Na3LiS4 (P-3m1): adjusting biaxial strain in the (0001) plane to reach a given effective electron mass

This entry determines, by PBE calculations in CP2K 2026.2, the biaxial strain in the (0001) plane at which Na3LiS4 (P-3m1) attains an effective electron mass of 0.50 mₑ within 0.02 mₑ. Before these calculations I relaxed the crystal structures with a different method, PBEsol. Only the settings -2.4, -1.2, 0, +1.2 and +2.4 % are open to calculation.

I start at 0 % and obtain 0.60 mₑ. This lies too high, but from one point I cannot tell which way the setting should move. A second run at -1.2 % gives 0.54 mₑ. Drawing a straight line through the two latest results, I expect the target at roughly -2.0 %. The nearest setting I can use is -2.4 %. It gives 0.50 mₑ. With this value inside the tolerance, the search is complete after three runs.